The band gap of BN (P-6m2) depends on the biaxial strain in the (0001) plane, and LDA (VWN) runs in FLEUR MaX-R8.1 are used to find where it reaches 4.267 eV, within 0.008 eV. Before these calculations, all structures had been relaxed with rev-vdW-DF2. Only the settings -3, -2, -1 and 0 % are supported for runs.

A first calculation at 0 % gives 4.160 eV. With the first run at an end of the range and its value too low, only one direction is left to explore. The workflow continues with -1 %: 4.213 eV. A straight line through the last two runs reaches the target at about -2.0 %. The nearest available setting is -2 %, which gives 4.264 eV. This is within the tolerance of the target, and the search ends after three runs.